## Finding a crystal with a wanted band gap among crystals that contain bromine

This search goes through 13 crystals that contain bromine to find one with a band gap of 5.0 eV, within 0.2 eV. The band gap is calculated with MS2 in VASP, one candidate at a time. As a preparation step, all crystal structures were relaxed with PBE. Before starting, here is the mean atomic mass of each candidate, which is already known.

| candidate | mean atomic mass (u) |
|---|---|
| ZnHgAsBr (P3m1) | 105 |
| NiH4BrClO2 (Cm) | 23 |
| Li4Br3Cl (Pm-3m) | 38 |
| Co2BrN (P3m1) | 53 |
| NaAgIBr (R3m) | 84 |
| MgH4BrClO2 (Cm) | 20 |
| LiAgIBr (R3m) | 80 |
| Cu2IBr (Pmc2_1) | 83 |
| Cs2CaSnBr6 (P4/mmm) | 90 |
| Ag4Br3Cl (Pm-3m) | 88 |
| RbAgIBr (R3m) | 100 |
| NiHgAsBr (P3m1) | 104 |
| CoHgAsBr (P3m1) | 104 |

What do earlier results for crystals that contain bromine tell us? Mostly, a higher mean atomic mass goes together with a smaller band gap, and we will let this guide the choice.

To start, we calculate CoHgAsBr and obtain 0.0 eV.

This is too low, so a crystal with a lower mean atomic mass is taken next: NiH4BrClO2, with 23 u. It gives 2.2 eV.

Because the result is too low, we choose MgH4BrClO2, whose mean atomic mass of 20 u is lower. Its result is 5.0 eV.

This is the crystal we were looking for, so the search is finished.